Which of 10 crystals of the Cu3Au type has an elastic constant C11 of 46 GPa, within 8 GPa? We calculate the elastic constant C11 for one candidate at a time with AM05 in VASP. Earlier calculations provide the volume per atom for all candidates, as listed here.

| candidate | volume per atom (Å³) |
|---|---|
| MnNi3 | 10.7 |
| Au3Pd | 16.2 |
| ScPt3 | 15.4 |
| Ni3Pt | 11.6 |
| Co3Pt | 11.6 |
| NiAu3 | 15.3 |
| NiPt3 | 13.9 |
| Mg3Sc | 22.6 |
| InIr3 | 15.2 |
| ScGa3 | 16.6 |

For crystals of the Cu3Au type, earlier results link the two properties. Those with a larger volume per atom mostly have a lower elastic constant C11. The next candidate is chosen on this basis. The search begins with InIr3, which gives 356 GPa. Above the target, so we move to a larger volume per atom. Mg3Sc has 22.6 Å³ and gives 48 GPa. This crystal meets the target of 46 GPa. The search ends here.